The task is to find the biaxial strain in the (0001) plane at which CuAgCl2 (P3m1) has a mean nearest-neighbour distance of 2.4262 Å, to within 0.0020 Å. The calculations use PBE in GPAW 26.7.0. The calculations can be set up for the following settings and no others: 0, +1.2, +2.4 and +3.6 %.

The first run, at 0 %, gives 2.3980 Å. It is known that stretching a crystal usually moves its atoms apart. The value so far is too low, so the next run uses +2.4 %, with a result of 2.4220 Å. Still on the same side of the target, we go on to +3.6 %. This gives 2.4322 Å. Between the neighbouring settings +2.4 % and +3.6 % the result passes the target of 2.4262 Å, yet neither falls within the tolerance. The closer one is +2.4 %, at 2.4220 Å. By linear interpolation the target would be reached at about +2.9 %.